The Fermi velocity of ZnAu (CsCl type) depends on the pressure. Runs with PBEsol in Quantum ESPRESSO 7.5 are used to find where it comes to 14.623 ×10⁵ m/s, within 0.010 ×10⁵ m/s. Runs can only be done at 0, 5, 10 and 20 GPa. Nothing in between is available.

Starting at 0 GPa, the calculation returns 14.553 ×10⁵ m/s.

Run 1 was at an end of the available range. The value was too low. The search continues on the one remaining side. Setting 5 GPa gives 14.621 ×10⁵ m/s. This meets the tolerance, which ends the search after two runs.